Among 10 crystals that contain gallium, we search for one with an estimated Vickers hardness of 4.1 GPa within 0.3 GPa. Candidates are computed one by one using PBEsol in the unnamed code.

The table below lists the bulk modulus of each candidate, known from earlier calculations.

| candidate | bulk modulus (GPa) |
|---|---|
| AlGa2In3Sb6 (C222) | 46.3 |
| AlGa2In2P5 (Cm) | 77.1 |
| Ga4PN3 (P-43m) | 146.6 |
| Al2Ga2Sb3P (Cmm2) | 58.6 |
| Ga5InSb6 (P3m1) | 49.4 |
| AlGa2In3Sb4P2 (C2) | 54.0 |
| Al2GaSbAs2 (P3m1) | 62.6 |
| Al4GaInN6 (Cm) | 185.8 |
| AlGa3As2P2 (Pm) | 77.6 |
| Ga3InSb2As2 (P3m1) | 55.6 |

Within crystals that contain gallium, previous results link a higher bulk modulus mostly to a higher estimated Vickers hardness. The next candidate is chosen with this in mind.

First in line is Ga4PN3, with an estimated Vickers hardness of 12.1 GPa. A lower bulk modulus is needed, and Ga5InSb6 (49.4 GPa) is calculated next, returning 4.2 GPa. The target is met by Ga5InSb6, with 4.2 GPa, after two runs.